## Searching among films with (001) faces that contain oxygen for a given ionisation energy

I wanted to find out which of 12 films with (001) faces that contain oxygen had an ionisation energy of 5.294 eV, within 0.200 eV. The candidates were calculated one at a time with HSEsol in VASP. For the geometry, structures that had previously been relaxed with PBE were used. Earlier calculations had given the band gap for each candidate, as shown in the following table.

<table>
<tr><th>candidate</th><th>crystal structure</th><th>film</th><th>band gap (eV)</th></tr>
<tr><td>BaMgAg2O4(001)</td><td>–</td><td>9 Å, Mg at the surface</td><td>1.891</td></tr>
<tr><td>SiO2(001)</td><td>P4_12_12</td><td>8.9 Å</td><td>5.290</td></tr>
<tr><td>SnO2(001)</td><td>rutile</td><td>4.9 Å</td><td>1.844</td></tr>
<tr><td>SrO(001)</td><td>–</td><td>13 Å, Sr at the surface</td><td>3.546</td></tr>
<tr><td>SiGeO4(001)</td><td>P2_1/c</td><td>9.4 Å</td><td>4.467</td></tr>
<tr><td>Si5S2O8(001)</td><td>–</td><td>9 Å, S at the surface</td><td>4.066</td></tr>
<tr><td>MgGeO3(001)</td><td>C2/c</td><td>10.3 Å</td><td>3.749</td></tr>
<tr><td>ZrTiO4(001)</td><td>P2/c</td><td>5.2 Å</td><td>4.662</td></tr>
<tr><td>Ba2Sr3O5(001)</td><td>–</td><td>13 Å, Ba at the surface</td><td>2.174</td></tr>
<tr><td>Sr3Mn2O5(001)</td><td>–</td><td>13 Å, Mn at the surface</td><td>1.970</td></tr>
<tr><td>Si5Se2O8(001)</td><td>–</td><td>9 Å, Se at the surface</td><td>3.493</td></tr>
<tr><td>HfO2(001)</td><td>rutile</td><td>8.1 Å</td><td>4.621</td></tr>
</table>

Among films with (001) faces that contain oxygen, a larger band gap had mostly come with a higher ionisation energy in earlier results, so this trend was followed when picking candidates. First, Ba2Sr3O5(001) was calculated, giving an ionisation energy of 3.207 eV. Because the result was too low, the search turned to a larger band gap. MgGeO3(001), with a band gap of 3.749 eV, gave 7.920 eV. The value was too high. The next candidate therefore had a smaller band gap: Si5Se2O8(001), with 3.493 eV, which gave 7.239 eV. After three runs, the search ended without a match. Based on the results so far and the rule that guided the search, the wanted crystal should have had a band gap between 2.174 eV and 3.493 eV, but none of the untried candidates fell in that range. The closest result was that of Si5Se2O8(001), at 7.239 eV.